We look for the biaxial strain in the (010) plane at which Si4Ge3Sn2C3 (Cm) has a mean nearest-neighbour distance of 2.102 Å, within 0.001 Å, using PET-OMat-S calculations in UPET 0.3.1. Calculations are available only at the following settings: -2.4, -1.2, 0, +1.2 and +2.4 %.

At 0 %, the result is 2.096 Å. So far the result is too low. It is known that stretching a crystal usually moves its atoms apart. The search therefore continues with +1.2 % and obtains 2.102 Å. That falls within the tolerance, which ends the search. It took two runs in total.